The aim is to find, among 12 crystals that contain oxygen, one with a band gap of 2.630 eV, within 0.200 eV. Candidates are calculated one after the other with G0W0@PBE in VASP. The structures used here come from a prior relaxation with r2SCAN. Known beforehand for all candidates is the mean atomic mass, given here:

```
candidate         structure  mean atomic mass (u)
TiO2                 P6_222                 26.62
Ba2TiSnO6             Fm-3m                 53.72
Si2CO6                   C2                 18.24
Hf2TiO6               P-3m1                 55.65
TiO2                 P3_221                 26.62
Ta2MoO8                Cmm2                 53.26
YAlO3      cubic perovskite                 32.78
TiGe3O8                P2/m                 32.81
Na3ClO                Pm-3m                 24.08
Si3GeO8                P2/m                 23.74
AlGaIn2O6                Cm                 42.23
La2ZrPbO6               R32                 67.22
```

For crystals that contain oxygen, earlier results link a higher mean atomic mass to a smaller band gap in most cases. Candidates are chosen with this in mind.

For Hf2TiO6, the first candidate, the band gap is 3.357 eV. Too high. A crystal with a higher mean atomic mass is chosen, La2ZrPbO6 (67.22 u), and gives 2.514 eV. This matches 2.630 eV within the tolerance. The search ends here.